### Setting the density of NaTaN2 (R-3m) through the choice of biaxial strain in the (0001) plane

Calculations with LDA in SIESTA determine at which biaxial strain in the (0001) plane the density of NaTaN2 (R-3m) reaches 7.8 g/cm³ within 0.1 g/cm³. Computations were restricted to 0, +1.5, +3 and +4.5 %.

At 0 %, the first run yields 8.4 g/cm³.

The current value is too high, and stretching a crystal usually lowers its density. Accordingly, +3 % is tried next and yields 8.0 g/cm³.

A linear estimate from the last two runs puts the target at about +4.5 %. The nearest setting available is +4.5 %, which gives 7.8 g/cm³.

The target of 7.8 g/cm³ is thus met within tolerance, after three runs.